Goal: a maximum zone-centre phonon frequency without LO shift of 1425.58 cm⁻¹, within 30.00 cm⁻¹, among 15 crystals of space group Pmmm. Candidates are calculated singly with PBE in GPAW 26.7.0. From earlier calculations, the candidates have the following mean nearest-neighbour distances:

```
candidate  mean nearest-neighbour distance (Å)
TaW2Mo                                  2.7686
CsCdIF2                                 2.6615
TaAlB4                                  1.9619
Ta2SiGe                                 2.6281
BaMgGa4                                 2.7667
TiTaW2                                  2.7734
ZrAlB4                                  1.9890
NbAlB4                                  1.9620
Ti2AlCu                                 2.6626
Ti2SiGe                                 2.6377
CsSnI2Cl                                3.2322
CsKPdBr4                                2.8048
CdPb3S4                                 2.8750
ScNbH2                                  1.9454
TiAlCoMo                                2.6024
```

Guide for the search: in earlier results for crystals of space group Pmmm, a larger mean nearest-neighbour distance mostly came with a lower maximum zone-centre phonon frequency without LO shift.

First comes TiTaW2, whose maximum zone-centre phonon frequency without LO shift is 276.75 cm⁻¹. The value falls short of the target. A crystal with a smaller mean nearest-neighbour distance is next, ScNbH2 with 1.9454 Å, and it gives 1419.31 cm⁻¹. This crystal is the one sought, and the search ends.